Here I looked for the share of Pb replaced by Sn that gives PbS (rock salt) a mean nearest-neighbour distance of 2.87 Å, allowing a deviation of 0.01 Å. All runs used PBEsol in VASP. Since the calculations can only be done at 0, 25, 50, 75 and 100 %, the question really comes down to which of these settings gets closest.

At 75 %, the starting point, the result is 2.89 Å. The value is too high, but a single run cannot show which way the setting should change. A second run at 25 % gives 2.94 Å. A linear estimate from the last two runs suggests 95 %. I ran the nearest available setting, 100 %, and got 2.87 Å. Since this is within the tolerance, the search is finished, with three runs in total.